## Finding the biaxial strain in the (010) plane that gives TiNbVMoSi4 (Pmm2) the wanted volume per atom

For TiNbVMoSi4 (Pmm2), the volume per atom should come to 14.60 Å³, within 0.04 Å³, and the task is to find the biaxial strain in the (010) plane that does this. Calculations are made with PBEsol in VASP. Runs are possible only at the following settings: -2.4, -1.2, 0, +1.2 and +2.4 %.

The first run, at +2.4 %, gives 14.75 Å³. The value so far is too high. Since stretching a crystal usually gives it more volume, the next run moves to 0 %, which gives 14.40 Å³.

Linearly, the last two runs point to about +1.4 %. The run at +1.2 %, as close as the settings allow, gives 14.58 Å³. The result is within the tolerance, so no further runs are needed. The search took three runs in total.

For reference, here are all of these runs in the order they were carried out.

| strain (%) | volume per atom (Å³) |
|---|---|
| 2.4 | 14.75 |
| 0 | 14.40 |
| 1.2 | 14.58 |